## A search among films that contain manganese for a chosen maximum atomic spin moment

The search covered 10 films that contain manganese, and the aim was a maximum atomic spin moment of 2.2 μB, within 0.1 μB. The maximum atomic spin moment was obtained for each candidate in turn with WC in FLEUR. Before these calculations, the structures had been relaxed with a different method, PBEsol.

Previous calculations supplied the density of states near the Fermi level of all candidates, which are set out in the following table.

| candidate | crystal structure | film | DOS within 0.2 eV of the Fermi level (states/eV per atom) |
|---|---|---|---|
| Mn2Fe5Co3(110) | – | 10 Å, Mn at the surface | 0.95 |
| Mn2CoNi(110) | P4/mmm | 8.1 Å | 1.13 |
| MnAl(101) | P4/mmm | 12.8 Å | 0.68 |
| MnAlCdCu(110) | P4mm | 8.0 Å | 0.56 |
| Mn3Ge(111) | Cu3Au type | 8.3 Å | 1.32 |
| MnFe2Ni3(001) | P2/m | 6.1 Å | 1.19 |
| MnNi2Sb(110) | Heusler | 4.2 Å | 0.77 |
| MnSe(10-10) | NiAs type | 13.1 Å | 0.64 |
| MnCu2Sn(001) | Cmcm | 8.6 Å | 0.50 |
| MnFeCo2(110) | – | 8 Å, Mn at the surface | 0.81 |

The selection was guided by earlier results for films that contain manganese, in which the maximum atomic spin moment was mostly smaller where the density of states near the Fermi level was higher. The search began with MnCu2Sn(001), which gave 3.7 μB. Since the result was too high, the search moved to MnFe2Ni3(001), a crystal with a higher density of states near the Fermi level of 1.19 states/eV per atom. Its value was 2.8 μB. The value lay above the target. The next candidate therefore had a higher density of states near the Fermi level: Mn3Ge(111), with 1.32 states/eV per atom, which gave 2.0 μB. The search ended without a match. Taken together with the rule that had guided it, the results indicated that the desired crystal would have its density of states near the Fermi level between 1.19 states/eV per atom and 1.32 states/eV per atom, yet none of the candidates still untried fell within that range. The nearest value obtained was that of Mn3Ge(111), at 2.0 μB.